The question was at which strain along [0001] under uniaxial stress the mean nearest-neighbour distance of NiPd5Te6 (P-3m1) would reach 2.753 Å, within 0.001 Å. Calculations with PET-OMat-S in UPET were used to answer it. No settings other than -2.25, -1.5, -0.75 and 0 % could be used for the runs.

At 0 %, the first calculation yielded 2.766 Å.

So far the result had been too high. It is known that stretching a crystal usually moves its atoms apart. The search therefore moved to −0.75 %, and this gave 2.762 Å.

A linear estimate from the last two runs placed the target near −2.44 %. The run was made at the nearest available setting, −2.25 %, and gave 2.753 Å.

This met the target: at −2.25 %, the value was 2.753 Å, after three runs in all.